At which strain along [001] under uniaxial stress does V3Co (Pm-3n) reach a volume per atom of 12.80 Å³, within 0.01 Å³? MEAM calculations in LAMMPS 22 Jul 2025 answer this. The available settings are -3, -2, -1 and 0 %, and no others.

A first run at 0 % yields 12.92 Å³. The value is too high. Since stretching a crystal usually gives it more volume, the next setting is -2 %, which gives 12.84 Å³. A linear estimate puts the target at about -3.0 %, so -3 % is next and gives 12.80 Å³. The target of 12.80 Å³ is met within the tolerance, and the search stops here.

The runs are listed below in the order in which they were made.

```
strain (%)  volume per atom (Å³)
0                          12.92
-2                         12.84
-3                         12.80
```